At which pressure does the density of Ta5NbN6 (Cm) reach 13.282 g/cm³, within 0.040 g/cm³? To answer this, calculations with r2SCAN in VASP are run at several settings. Runs can be made at 0, 5, 10 and 20 GPa, but not at values in between or beyond these.

The search opens with a run at 0 GPa, and the result is 13.098 g/cm³.

The result up to this point is too low. It is known that pressure raises the density, so the setting has to be shifted accordingly, and with 5 GPa the calculation gives 13.298 g/cm³. The target is met at 5 GPa, where the result is 13.298 g/cm³. This took two runs.